Search over biaxial strain in the (001) plane for a chosen band gap of Si5GeN8 (I-4)

This search looks for the biaxial strain in the (001) plane that brings the band gap of Si5GeN8 (I-4) to 5.018 eV, to within 0.010 eV, using HSE06@PBE calculations in GPAW. A prior relaxation with PBEsol provided the crystal structures for these calculations. The set of permitted settings is limited to 0, +1, +2 and +3 %.

The search starts at 0 %, where the result is 5.149 eV. With the first run at an end of the range and its value too high, only one direction is left to explore. The workflow continues with +1 %: 5.084 eV.

A straight line through the last two runs reaches the target at about +2.0 %. The nearest available setting is +2 %, which gives 5.012 eV. With this result inside the tolerance, the workflow finishes after three runs.